Locating a desired density among crystals of space group Pmmn

The question here is which of 12 crystals of space group Pmmn has a density of 6.24 g/cm³, within 0.30 g/cm³. I calculated the density for one candidate at a time with PET-MAD-S 1.6 in UPET 0.3.1.

Below, each candidate is listed with its mean atomic mass, which is already known.

```
candidate  mean atomic mass (u)
TiTa                        114
Li2BrF                       28
Ag2BrF                       79
Ta2O5                        63
CdZnS2                       60
RuB2                         41
OsB2                         71
TiTaC2                       63
NiSi                         43
AlCu3                        54
Hg2TeS                      140
BaLi2Si                      45
```

Among crystals of space group Pmmn, a higher mean atomic mass has mostly gone with a higher density in earlier results. This guided the choice of candidates.

1. I began with AlCu3, which gave 7.51 g/cm³.
2. To bring the value down, I chose NiSi, whose mean atomic mass is lower at 43 u. Its result was 6.35 g/cm³.

That places the crystal within the tolerance, and the search among the candidates ended there.